# Finding the pressure that gives ZrPbN2 (P3m1) a target mean nearest-neighbour distance

At what pressure does ZrPbN2 (P3m1) reach a mean nearest-neighbour distance of 2.1123 Å, within 0.0010 Å? I worked it out with PBE+D3(BJ) calculations in the unnamed plane-wave code. For this I'm restricted to runs at 0, 1.5, 3, 4.5 and 6 GPa.

First I tried 6 GPa. That gives 2.1066 Å. The current value is too low. I went to 3 GPa because pressure usually brings the atoms closer together, and that run returned 2.1187 Å. The straight line through the last two results hits the target around 4.6 GPa. The closest setting is 4.5 GPa, and that gives 2.1124 Å. Since this is within the tolerance, I ended the search here.

If it helps, all the runs mentioned above are collected below, oldest first.

```
pressure (GPa)  mean nearest-neighbour distance (Å)
6                                            2.1066
3                                            2.1187
4.5                                          2.1124
```